The question is which biaxial strain in the (0001) plane gives HfMoN2 (P-6m2) a minimum optical phonon frequency of 108.77 cm⁻¹, to within 3.00 cm⁻¹. I answered it with PBEsol calculations in the unnamed plane-wave code. Runs are only available at -2, -1, 0, +1 and +2 %.

First run at 0 %, result 95.41 cm⁻¹.

Too low. With one point the direction is unclear, so a second run at -1 % gives 108.69 cm⁻¹.

That is within the tolerance, so the search stops here.